# Mean nearest-neighbour distance of CrCl3 (single layer) as a function of biaxial strain in its plane

The biaxial strain in its plane is sought at which the mean nearest-neighbour distance of CrCl3 (single layer) comes to 2.324 Å, to within 0.001 Å. Runs use PBEsol with GPAW. The entries for this crystal cover -1.5, 0, +1.5 and +3 % and no other settings.

The search begins at +1.5 % with a result of 2.333 Å.

So far the value is too high. It is known that stretching a crystal usually moves its atoms apart. Accordingly 0 % is tried next and yields 2.324 Å.

The result lies within the tolerance, and the search stops here.